Setting the minimum direct gap of MgSiO3 (Cmcm) by varying the biaxial strain in the (001) plane

The minimum direct gap of MgSiO3 (Cmcm) depends on the biaxial strain in the (001) plane. Runs with LDA in FLEUR are used to find where it comes to 5.1 eV, within 0.1 eV. Before these calculations, all structures were relaxed with a different method, HSE06. Runs can only be done at -3, -2, -1 and 0 %. Nothing in between is available.

At −1 %, the first calculation yields 5.3 eV. Too high so far, and one run alone gives no direction. At 0 %, the second run yields 5.1 eV. The target of 5.1 eV is met within the tolerance, and the search finishes after two runs.